Target: a density of 6.146 g/cm³, within 0.200 g/cm³. Candidates: 13 crystals that contain germanium. Each is calculated in turn with SevenNet-l3i5+D3(BJ), using SevenNet.

Already known for every candidate is its mean atomic mass:

| candidate | structure | mean atomic mass (u) |
|---|---|---|
| GeN2 | Pa-3 | 34 |
| TiGeO4 | F-43m | 31 |
| Si2GeO6 | C2 | 25 |
| GeSn2N4 | Pm | 52 |
| GeC3O8 | C2 | 20 |
| HfGe5N8 | R-3m | 47 |
| CoGe | P2_13 | 66 |
| LiGeBO4 | I-4 | 22 |
| ZrSiGe2O8 | Immm | 33 |
| GeSnO4 | P2_1/c | 43 |
| ZrHfGe2O8 | I-4 | 45 |
| TiZn2GeO6 | R3 | 35 |
| GeAs | C2/m | 74 |

Since earlier results for crystals that contain germanium mostly pair a higher mean atomic mass with a higher density, the search is guided by the mean atomic mass.

First candidate: HfGe5N8, with 7.283 g/cm³. The result is above the target. A lower mean atomic mass is needed, so TiZn2GeO6 (35 u) comes next and gives 5.737 g/cm³. Since the value is too low, the next candidate has a higher mean atomic mass: GeSnO4, with 43 u. Result: 6.459 g/cm³. After three runs, the search ends without a match. The results so far and the rule that guided the search put the wanted mean atomic mass between 35 u and 43 u, but no untried candidate falls in that range. The closest result was that of GeSnO4, at 6.459 g/cm³.